**InSe (single layer): choice of strain along the line at right angles to a shortest lattice vector under uniaxial stress for a target band gap**

For InSe (single layer), the strain along the line at right angles to a shortest lattice vector under uniaxial stress is varied until the band gap comes within 0.010 eV of 1.224 eV. All runs use PBE in VASP. Calculations can be run at -1.2, 0, +1.2 and +2.4 % and at no other settings.

The first run, at +1.2 %, gives 1.310 eV. The result is too high. With only one point, the direction is unknown. A second run at +2.4 % gives 1.226 eV. This lies close enough to the target of 1.224 eV. The search stops after two runs.